## Search over pressure for a chosen lattice parameter a in ZrPCl (P-4m2)

This section records a search for the pressure that brings the lattice parameter a of ZrPCl (P-4m2) to 4.374 Å, with a tolerance of 0.001 Å. All runs use LDA in Quantum ESPRESSO 7.5. Calculations are available only at the following settings: 0, 0.5, 1 and 2 GPa.

At 1 GPa, the first run yields 4.387 Å.

The next run uses 2 GPa and gives 4.374 Å. This choice follows from the value so far being too high, since pressure usually shortens the lattice parameters. This is within the tolerance, and the search ends after two runs.